The task: find the strain along [0001] under uniaxial stress that gives Ga3AlN4 (P3m1) a band gap of 3.491 eV, within 0.020 eV. We calculate with HSE06@PBE in GPAW 26.7.0. All structures are first relaxed with r2SCAN. Only then do we compute the values. Only a fixed set of settings is available: -1.6, -0.8, 0, +0.8 and +1.6 %.

At 0 % the calculation gives 3.580 eV. The result lies too high. A single run cannot show the trend. We test +1.6 % and get 3.420 eV. Fit a straight line to the last two points. It predicts the target at about +0.89 %. At +0.8 %, the nearest setting, we obtain 3.504 eV. That is close enough to 3.491 eV, and we stop here after three runs.

Read the table from top to bottom to follow the runs as they happened.

<table>
<tr><th>strain (%)</th><th>band gap (eV)</th></tr>
<tr><td>0</td><td>3.580</td></tr>
<tr><td>1.6</td><td>3.420</td></tr>
<tr><td>0.8</td><td>3.504</td></tr>
</table>